# Search over strain along [0001] under uniaxial stress for a given minimum direct gap of BN (P6_3/mmc)

For BN (P6_3/mmc), the minimum direct gap depends on the strain along [0001] under uniaxial stress. Runs with r2SCAN in Quantum ESPRESSO find the strain along [0001] under uniaxial stress that gives 4.15 eV, within 0.01 eV. The crystal structures were relaxed beforehand with rev-vdW-DF2, a different method. Calculations can be done at -1.5, -0.75, 0, +0.75 and +1.5 % and at no other setting.

The search starts at 0 %. The result is 4.18 eV. The result lies above the target. A second run at -0.75 % is needed to find the direction. It gives 4.15 eV. The run at -0.75 % gives 4.15 eV. This meets the target of 4.15 eV. Total: two runs.